### A numerical search through crystals of 5 elements for a wanted Young's modulus

Using UPET with PET-MAD-S 1.6, I determine which of 11 crystals of 5 elements has a Young's modulus of 77 GPa, to within 7 GPa, by calculating one candidate after another. Known values of the mean nearest-neighbour distance, from earlier calculations, for each candidate:

```
candidate            mean nearest-neighbour distance (Å)
Zn2AlAgSeS3 (Cm)                                   2.332
CsRbInAgI6 (F-43m)                                 3.191
Zn3Al3Sb2AsSe3 (Cm)                                2.483
Ba2Cd2BiAsF2 (P4mm)                                2.749
Mg2ZnHgTe3S (Pmm2)                                 2.601
ZnCd3TeSeS2 (Pm)                                   2.523
Al4In2Sb4AsP (Cm)                                  2.605
ZnCuPd2Ir4B4 (P1)                                  2.151
Sc2TaVAl2As2 (Pm)                                  2.591
Ag2HgSnTe2S2 (Fmm2)                                2.580
Ti2Ta2NbVSi12 (C2)                                 2.531
```

In earlier results for crystals of 5 elements, the ones with a larger mean nearest-neighbour distance have mostly shown a lower Young's modulus. This guides which candidate I try next. I begin with ZnCuPd2Ir4B4 and obtain a Young's modulus of 200 GPa. With the result above the target, I go to a larger mean nearest-neighbour distance and calculate ZnCd3TeSeS2 (2.523 Å). It gives 47 GPa. Linear estimate from the last two results: the target at a mean nearest-neighbour distance near 2.450 Å. The closest remaining candidate is Zn3Al3Sb2AsSe3, with 2.483 Å, and it yields 76 GPa. The result is close enough to 77 GPa, so this crystal is my answer.